For Zn2CdO3 (Imm2), the band gap is to reach 0.78 eV, within 0.04 eV. The thickness of a film with (010) faces needed for this is found with PBE calculations in VASP. The available runs are limited to 5.1, 10.2, 15.3 and 20.4 Å.

Starting at 5.1 Å, the value is 1.26 eV. Too high a result at the end of the range leaves only one direction open. The first run gave such a result. The next run therefore uses 15.3 Å. It yields 0.60 eV. The results at 5.1 Å and 15.3 Å enclose the target. The next run is at 10.2 Å, which lies between them. It gives 0.80 eV. That is within the tolerance, so no further run is needed.